**Matching a target transverse speed of sound among crystals of space group P2/m**

The aim is to find, among 13 crystals of space group P2/m, a crystal with a transverse speed of sound of 4.172 km/s within 0.100 km/s. Candidates are calculated one after another with PBEsol in VASP 6.6.1.

The table lists the volume per atom of each candidate, taken from earlier calculations.

| candidate | volume per atom (Å³) |
|---|---|
| ScAg2AsS4 | 18.35 |
| MgZn4CdO6 | 10.28 |
| ScAg2SbS4 | 19.42 |
| Al2GaInN4 | 9.68 |
| SiGeSn2O8 | 10.37 |
| Sc2AlGa3N6 | 9.90 |
| PtSnTe4 | 26.95 |
| Y3Sc2InN6 | 13.01 |
| Mg4TiSnO8 | 10.65 |
| YAl2InN4 | 10.83 |
| ScAg2BiS4 | 19.97 |
| BaSrBrN | 26.25 |
| Al2CuAg | 14.79 |

Earlier results indicate that, for crystals of space group P2/m, the transverse speed of sound is mostly lower where the volume per atom is larger. The choice of candidates follows this pattern.

The search begins with YAl2InN4. Its transverse speed of sound is 4.537 km/s. Too high. A larger volume per atom should help, so Y3Sc2InN6 (13.01 Å³) comes next and yields 4.467 km/s. This is too high, so a crystal with a larger volume per atom is tried next: ScAg2AsS4, whose volume per atom is 18.35 Å³. It gives 2.117 km/s. Next comes Al2CuAg, whose volume per atom of 14.79 Å³ is closest to the linear estimate of 13.68 Å³. Its result is 2.372 km/s. No match was found. The expected volume per atom lies between 13.01 Å³ and 14.79 Å³, based on the results collected and on the rule that steered the search. None of the candidates not yet tried falls inside this interval. The one that came closest was Y3Sc2InN6, with 4.467 km/s.